Matching a wanted minimum direct gap within a set of films with (11-20) faces

Which of 12 films with (11-20) faces has a minimum direct gap of 4.653 eV, within 0.100 eV? The minimum direct gap is calculated for one candidate at a time, with HSE06 in the unnamed plane-wave code.

The mean nearest-neighbour distance of every candidate is known from earlier calculations. We list them below.

| candidate | crystal structure | film | mean nearest-neighbour distance (Å) |
|---|---|---|---|
| SnPb3O6(11-20) | R-3 | 11.9 Å | 2.0925 |
| ZnAlPS(11-20) | R3m | 17.2 Å | 2.3123 |
| CaCu2S2(11-20) | P-3m1 | 11.5 Å | 2.4215 |
| Mg2CdHgTe4(11-20) | P3m1 | 6.9 Å | 2.7569 |
| CsIBr2(11-20) | R-3m | 16.1 Å | 2.9776 |
| In2S3(11-20) | R-3c | 13.1 Å | 2.5231 |
| MgTiO3(11-20) | R3c | 5.1 Å | 1.8441 |
| GaCdSbSe(11-20) | R3m | 15.1 Å | 2.5503 |
| BaNiF6(11-20) | R-3m | 11.0 Å | 1.8935 |
| In4AsP3(11-20) | P3m1 | 6.3 Å | 2.5379 |
| InBiO3(11-20) | R3c | 11.7 Å | 2.1046 |
| MgCN2(11-20) | P6_3/mmc | 6.5 Å | 1.4347 |

Earlier results for films with (11-20) faces show a trend. Those with a larger mean nearest-neighbour distance mostly have a smaller minimum direct gap. We use this to guide the choice. First, CaCu2S2(11-20) is calculated. The result is 2.260 eV. Too low. A crystal with a smaller mean nearest-neighbour distance is next. MgCN2(11-20) has 1.4347 Å and gives 4.674 eV. This matches the target of 4.653 eV. The search stops with this crystal.